Among 13 crystals of four elements, we look for an effective electron mass of 1.15 mₑ within 0.06 mₑ, running mBJ calculations in VASP for one candidate at a time. A relaxation with r2SCAN provides the crystal structures for these calculations. The table shows the band gap of every candidate, taken from earlier calculations.

```
candidate,structure,band gap (eV)
Cs2LiInCl6,R-3m,4.785
MgZn4CdO6,P2/m,2.520
SiGe2Sn3N8,Pm,2.141
SrPt2PbO6,P-6m2,2.144
CaAlBiO,P6_3mc,1.725
GePbH2O4,I-42d,5.317
LaTa2AlS8,C2,1.341
Mg2Zn3Cd3O8,Pm,2.249
CaAlAsO,P6_3mc,2.881
Zn3CdHgSe5,Imm2,1.722
Sc2HfGeO7,Cm,5.712
Mg2GaAgSe4,Pmn2_1,2.693
LaYIn2O6,P3m1,3.043
```

For crystals of four elements, earlier results show that the effective electron mass mostly rises with the band gap, with a larger band gap giving a larger effective electron mass. This steers the search. The search begins with Mg2GaAgSe4. Its effective electron mass is 0.25 mₑ. The result is too low, so we move to a crystal with a larger band gap: GePbH2O4, with 5.317 eV. It gives 1.81 mₑ. The last value lies above the target, so the next candidate needs a smaller band gap. We choose Cs2LiInCl6 (4.785 eV), which gives 1.17 mₑ. This crystal meets the criterion, and the search closes.